**Searching among crystals that contain tantalum for a given maximum zone-centre phonon frequency without LO shift**

The search concerns 10 crystals that contain tantalum, and the goal is a maximum zone-centre phonon frequency without LO shift of 812.04 cm⁻¹, within 20.00 cm⁻¹. With PET-OMAD-S in UPET 0.3.1, the candidates are calculated one at a time. Each candidate has a mean nearest-neighbour distance known from earlier calculations. These values appear in the following table.

| candidate | structure | mean nearest-neighbour distance (Å) |
|---|---|---|
| Zr2TaGe2 | P4/mbm | 2.64 |
| TiTaNb2 | Pmmm | 2.81 |
| Cs3TaO8 | I-42m | 1.89 |
| Ta2C | CdI2 type | 2.18 |
| ZrTa2Nb2N5 | I4/mmm | 2.18 |
| Ta3GeSnC3 | R3m | 2.13 |
| TaV3C4 | Pm-3m | 2.11 |
| TaWMo2Si8 | I-4m2 | 2.61 |
| TaVWP3 | Cm | 2.41 |
| TaN | P6_3/mmc | 2.21 |

Among crystals that contain tantalum, a larger mean nearest-neighbour distance has mostly gone together with a lower maximum zone-centre phonon frequency without LO shift in earlier results, and the search makes use of this.

1. A first calculation, for ZrTa2Nb2N5, yields a maximum zone-centre phonon frequency without LO shift of 627.70 cm⁻¹.
2. With the last value too low, Cs3TaO8 is taken next, as its mean nearest-neighbour distance (1.89 Å) is smaller. The calculation yields 882.02 cm⁻¹.
3. Above the target as it is, this result calls for a crystal with a larger mean nearest-neighbour distance. The choice falls on TaV3C4, with 2.11 Å, which gives 769.87 cm⁻¹.

No further candidate remains whose mean nearest-neighbour distance lies between 1.89 Å and 2.11 Å, the range in which the results so far and the rule of the search locate a crystal with 812.04 cm⁻¹. The best approach to it was made by TaV3C4, at 769.87 cm⁻¹, and the search is concluded.